**Determination of the biaxial strain in the (010) plane that yields a prescribed band gap in TiCl2F2 (Cmmm)**

At which biaxial strain in the (010) plane does the band gap of TiCl2F2 (Cmmm) come to 3.360 eV, within 0.006 eV? This is determined below with PBE0 in Quantum ESPRESSO. The calculations were carried out on structures that had already been relaxed with r2SCAN+D3(BJ). The settings considered here are restricted to -1, -0.5, 0, +0.5 and +1 %.

The search is begun at 0 %, where 3.309 eV is found.

The result falls short of the target. A second run, at −0.5 %, is needed to establish the direction, and it gives 3.280 eV.

A straight line through the last two runs reaches the target at about +0.88 %. The nearest available setting, +1 %, gives 3.363 eV.

The target is thus reached within the tolerance, and the search was completed after three runs.